### Screening crystals that contain strontium for a target transverse speed of sound

The question was which of these 11 crystals that contain strontium has a transverse speed of sound of 2.78 km/s, give or take 0.05 km/s. I ran the candidates one by one with MACE-MPA-0 in MACE 0.3.16. Here is the mean nearest-neighbour distance of each candidate from earlier calculations.

```
candidate     structure  mean nearest-neighbour distance (Å)
SrSn2PbO6        P4/mmm                                2.221
Sr6SnPbO2         Fm-3m                                2.802
SrCaO2            P-3m1                                2.509
Ba2SrTi3O9         P3m1                                2.055
SrMnSi2          I4/mmm                                2.623
Sr2MgNb2PbO9      P-3m1                                2.165
BaSr2Hf3O9        P-3m1                                2.241
Sr4Te3S           Pm-3m                                3.290
BaSrCuO3           Pmmn                                2.186
BaSr2Ti3O9        P-3m1                                2.144
SrHfZn2          P4/mmm                                2.998
```

The choice follows a trend seen for crystals that contain strontium: where the mean nearest-neighbour distance is larger, the transverse speed of sound is mostly lower.

First up was SrSn2PbO6. The result was 3.30 km/s. That is too high, so I picked a crystal with a larger mean nearest-neighbour distance: SrMnSi2, at 2.623 Å. It gave 2.75 km/s. This one fits, so I stopped here.